**Screening crystals of three elements for a target minimum optical phonon frequency**

I am looking for a crystal among 8 crystals of three elements whose minimum optical phonon frequency is 67.4 cm⁻¹, give or take 4.0 cm⁻¹. Each candidate is calculated separately with PBEsol in Quantum ESPRESSO. The table below lists the bulk modulus of each candidate from earlier calculations.

| candidate | bulk modulus (GPa) |
|---|---|
| BPC2 (P222_1) | 262 |
| Zn2CdTe3 (P3m1) | 47 |
| ZrSiO4 (I4_1/amd) | 221 |
| RbLaS2 (R-3m) | 41 |
| LaCo2Si2 (I4/mmm) | 134 |
| GaAuS2 (R-3m) | 81 |
| VGaO4 (Cmcm) | 104 |
| InHO2 (Pmn2_1) | 137 |

For crystals of three elements, earlier results link a higher bulk modulus to a higher minimum optical phonon frequency in most cases. That guided which candidate I took.

The first calculation, for BPC2, gives a minimum optical phonon frequency of 374.3 cm⁻¹. Above the target, so next comes RbLaS2, whose bulk modulus is lower at 41 GPa. It gives 68.6 cm⁻¹. The result meets the target value 67.4 cm⁻¹, so this is the crystal I was looking for.